## BAs (P4_2/mnm): matching a target band gap through the pressure

In this example we wanted to know at which pressure the band gap of BAs (P4_2/mnm) reached 0.55 eV, within 0.01 eV. We answered this with PBEsol calculations in the unnamed plane-wave code. We restricted ourselves to -2, -1, 0, 0.3, 0.7, 1.5, 3, 5, 7.5 and 10 GPa, because no calculations could be carried out at any other setting.

At 0.7 GPa, the first calculation gave 0.59 eV. Too high. One run did not tell us the direction, so we made a second one at 1.5 GPa and got 0.57 eV. The last two runs defined a straight line, which met the target at about 2.30 GPa. We chose 3 GPa as the nearest setting, and it gave 0.54 eV. This was within the tolerance, so the search stopped here.